For Al7Cu (C2/m), the pressure is varied until the volume per atom reaches 14.195 Å³ within 0.030 Å³, with each run calculated by EAM in LAMMPS. At settings other than 0, 1.5, 3 and 6 GPa, no runs could be done.

The first run, at 0 GPa, gives 14.825 Å³.

Up to this point the value was too high. It is known that pressure lowers the volume per atom, so the search moved to 1.5 GPa and obtained 14.648 Å³.

The last two runs give a linear estimate of about 5.3 GPa. The nearest setting to this is 6 GPa, where the result is 14.198 Å³.

This is within the tolerance, so the search ended after three runs.

All of these runs are collected in the following table in the order they were carried out.

<table>
<tr><th>pressure (GPa)</th><th>volume per atom (Å³)</th></tr>
<tr><td>0</td><td>14.825</td></tr>
<tr><td>1.5</td><td>14.648</td></tr>
<tr><td>6</td><td>14.198</td></tr>
</table>